The task is to find, among 14 crystals that contain indium, one with a volume per atom of 10.7 Å³ ± 0.6 Å³. The candidates are calculated one after another with PBEsol in VASP 6.6.1. The mean atomic mass of each candidate is already known and listed below.

| candidate | structure | mean atomic mass (u) |
|---|---|---|
| LaGaIn | P-6m2 | 108 |
| In3Pb | Cmmm | 138 |
| InH3NF3 | Aem2 | 24 |
| In3Sn | Fm-3m | 116 |
| In2SbAs | P1 | 107 |
| GaInSbAs | C2/m | 95 |
| In2S3 | C2/m | 65 |
| Zn2Al2GaInO8 | C2/m | 36 |
| Zr3InCN3 | P4/mmm | 55 |
| NbInS2 | P-6m2 | 68 |
| InCu2Au | P4/mmm | 110 |
| HfIn3N4 | Pm-3m | 72 |
| NaInSe2 | R-3m | 74 |
| In4SbAsN2 | P3m1 | 85 |

Earlier results for crystals that contain indium show that those with a higher mean atomic mass mostly have a larger volume per atom. This guides the choice of candidates.

The search begins with In3Pb, and the result is 26.8 Å³.

Since the value exceeds the target, we turn to a crystal with a lower mean atomic mass, In2S3 (65 u). Its result is 23.4 Å³.

This is too high, so a crystal with a lower mean atomic mass is taken next: InH3NF3, with 24 u. It gives 10.9 Å³.

The search ends here after three runs: this crystal meets the target.